Which of 12 crystals that contain tungsten has a minimum direct gap of 2.43 eV, within 0.10 eV? The minimum direct gap is determined for one candidate at a time with VASP using SCAN. Structural relaxation preceded the calculations and was performed with r2SCAN.

Each candidate's mean atomic mass, known from the outset, is collected in the table that follows.

```
candidate  structure  mean atomic mass (u)
WSiGeO6           P2                  42.3
WTeO6           Cmmm                  50.9
W3MoO12         I4mm                  52.5
WMoO6         P4/nmm                  47.0
TiWO5             Pm                  44.5
WTeO6           P2/m                  50.9
WGeO4           R-3m                  53.4
Ba2CaWO6        I4/m                  59.5
BaCaW2O8         I-4                  56.1
W2MoO9        P4/mmm                  50.6
ZnWO4           P2/c                  52.2
WTeO6         P6/mmm                  50.9
```

For crystals that contain tungsten, earlier results show that the mean atomic mass and the minimum direct gap mostly rise together, with a higher mean atomic mass usually coinciding with a larger minimum direct gap, and the search made use of this. Beginning with W2MoO9, one obtains a minimum direct gap of 0.90 eV. Because the last value is too low, BaCaW2O8 is chosen next for its higher mean atomic mass of 56.1 u, yielding 4.76 eV. On a linear estimate from the two latest results, the target corresponds to a mean atomic mass of roughly 52.8 u, so W3MoO12 (52.5 u), the closest of those left, is calculated next and yields 0.60 eV. A straight line through the last two points indicates a mean atomic mass of about 54.1 u, and WGeO4, whose mean atomic mass of 53.4 u is the nearest among the rest, returns 2.50 eV. The crystal thus satisfies the requirement, and the search concluded after four runs.